Tuning the in-plane stress of ZrHfNi8As4 (Cmmm) by biaxial strain in the (100) plane

We look for the biaxial strain in the (100) plane at which the in-plane stress of ZrHfNi8As4 (Cmmm) reaches 2.2 GPa, within 0.5 GPa, using MACE-MPA-0 in MACE. Any run has to use one of -2, -1, +1 and +2 %.

The first run, at +2 %, gives 4.8 GPa. The value so far is too high. Since more stretching needs more tensile stress, the next run uses -1 %, which gives -2.7 GPa. Linearly, the last two runs point to about +1.0 %. Running at +1 %, the nearest available, yields 2.5 GPa. That is close enough to the target of 2.2 GPa, and the search stops here.